How the biaxial strain in the (100) plane can be chosen to give Ba2VSbO6 (P4/mmm) a set mean nearest-neighbour distance

For Ba2VSbO6 (P4/mmm), we look for the biaxial strain in the (100) plane that brings the mean nearest-neighbour distance to 2.155 Å, allowing a deviation of 0.002 Å, and we do so by running CHGNet 0.3.0 calculations in the chgnet package. The calculations, however, can be carried out only at -3, -2, -1 and 0 %, so any answer has to come from among these settings.

Our first run is made at 0 % and returns 2.177 Å.

So far the result is too high. Physics tells us that stretching a crystal usually moves its atoms apart, and following that hint we move to −2 %, where the value comes out at 2.154 Å. That falls within the tolerance, so no further runs are needed, and the search is complete after two runs.